## Finding the biaxial strain in the (110) plane that gives InP (zinc blende) a target minimum optical phonon frequency

At which biaxial strain in the (110) plane does the minimum optical phonon frequency of InP (zinc blende) come to 304.1 cm⁻¹, within 1.0 cm⁻¹? This is determined here with HSE06 calculations carried out in the unnamed code. For this question, the available settings are -2, -1, +1 and +2 %. Runs at any setting in between cannot be made.

Starting at +1 %, the calculation returns 292.7 cm⁻¹.

This is too low, and a single run does not show which way the setting should move, so a second run is made at -1 %. It gives 304.1 cm⁻¹.

This result lies close enough to the target, so no further runs are needed.